This search seeks the pressure for which K2NaBiF6 (P4/mmm) has a mean nearest-neighbour distance of 2.3144 Å, with a tolerance of 0.0030 Å. Each run is a PBEsol calculation performed in GPAW 26.7.0. Calculations are available only at the following settings: 0, 1.5, 3 and 6 GPa.

The initial setting is 0 GPa. This gives 2.3325 Å.

So far the value is too high. It is known that pressure usually brings the atoms closer together. The search therefore moves to 1.5 GPa, and the result is 2.3147 Å. The target of 2.3144 Å is thereby met within the tolerance, and the search stops here.